The question is which of these 10 crystals of four elements has an elastic constant C11 of 152.1 GPa, within 9.0 GPa. The elastic constant C11 is calculated with LDA in VASP, one candidate at a time.

For each candidate, the mean nearest-neighbour distance from earlier calculations is as follows.

```
candidate   structure  mean nearest-neighbour distance (Å)
YScGaN3          P3m1                                 2.22
Cd2Sn2Se3S        R3m                                 2.81
MgZrAlIr        F-43m                                 2.75
Al5SbAs3P         R3m                                 2.44
ScTaSi2O8       I-4m2                                 1.69
MgZnSn2O6          R3                                 2.02
Ba2ScTaO6      P4/mmm                                 2.15
ScGaCu2O4       P-3m1                                 1.86
InAgAuPd        F-43m                                 2.78
B3SbAsP          P3m1                                 2.02
```

In earlier results for crystals of four elements, the mean nearest-neighbour distance and the elastic constant C11 mostly move in opposite directions. A larger mean nearest-neighbour distance therefore points to a lower elastic constant C11, and that guides the choice.

Starting with ScTaSi2O8, the calculated elastic constant C11 is 454.3 GPa.

That is too high, so the next pick has a larger mean nearest-neighbour distance: MgZrAlIr, with 2.75 Å. It gives 202.8 GPa.

The result is above the target, so I moved to a crystal with a larger mean nearest-neighbour distance, namely Cd2Sn2Se3S at 2.81 Å. It gives 109.0 GPa.

That is too low, so the next pick has a smaller mean nearest-neighbour distance: InAgAuPd, with 2.78 Å. It gives 152.2 GPa.

This is close enough to 152.1 GPa, and the search ends here after four runs.